Finding the thickness of a film with (111) faces that sets the ionisation energy of Ba2Si (antifluorite)

This search determines the thickness of a film with (111) faces that brings the ionisation energy of Ba2Si (antifluorite) to 1.91 eV (tolerance 0.01 eV). Each run is an r2SCAN calculation in VASP 6.6.1. Runs are available only at 4.6, 9.3, 13.9 and 18.5 Å.

Run 1 at 4.6 Å: 2.11 eV.

With the first run at an end of the range and its result too high, the remaining candidates lie on one side. 9.3 Å is run next and gives 2.01 eV.

The step helped but did not suffice. At 18.5 Å, further along, the result is 1.92 eV.

This meets the target of 1.91 eV within the allowed deviation. No further runs are needed.